For MgS (rock salt), the question was at which share of Mg replaced by Ba its volume per atom would equal 23.6 Å³, within 0.8 Å³. It was answered with PBE calculations run in Quantum ESPRESSO. No runs were possible at settings other than 0, 25, 50, 75 and 100 %.

The starting point was 75 %, where the value came out as 30.5 Å³.

The value was above the target. With only one run the direction was unknown, so a second run followed at 100 %, giving 33.4 Å³.

A straight line through the last two runs reached the target at about 16 %. The nearest available setting was 25 %, which gave 23.1 Å³.

Since this lay within the tolerance, the search was complete.